I looked for a crystal among 16 crystals of four elements with a minimum direct gap of 0.463 eV, within 0.100 eV, calculating the minimum direct gap for one candidate at a time with r2SCAN in VASP. The crystal structures had been relaxed with PBEsol before these calculations. The mean atomic mass of each candidate is already known and is listed in the following table.

| candidate | mean atomic mass (u) |
|---|---|
| Sc2Al3BN6 (Cm) | 22 |
| MgHfTiO5 (C2/m) | 41 |
| KTi2AlO6 (Pmm2) | 26 |
| Ge2Bi2Te3Se2 (Cm) | 123 |
| FePdAs2Se2 (P2_1) | 78 |
| Si3GeSn2N8 (Pm) | 36 |
| CaZnSeS (R3m) | 54 |
| CdPbTeS (P3m1) | 120 |
| Y2GaInO6 (P-6m2) | 46 |
| Mg2CdHgTe4 (Cm) | 109 |
| Sc2InBN4 (P2/m) | 34 |
| Al2Ga2SnO8 (C2/m) | 34 |
| Tl2BiSbS4 (C2/m) | 108 |
| AlIn2Sb2As (I-4m2) | 96 |
| ZnCdGe4O10 (Amm2) | 39 |
| Na3LiAl4O8 (C2) | 19 |

Among crystals of four elements, a higher mean atomic mass has mostly gone with a smaller minimum direct gap in earlier results, and I chose candidates accordingly.

1. For the first candidate, CaZnSeS, the calculation gives 2.217 eV.
2. To bring the result down, I turned to AlIn2Sb2As, which has a higher mean atomic mass of 96 u. Its result is 0.515 eV.

This crystal is therefore the one I was looking for.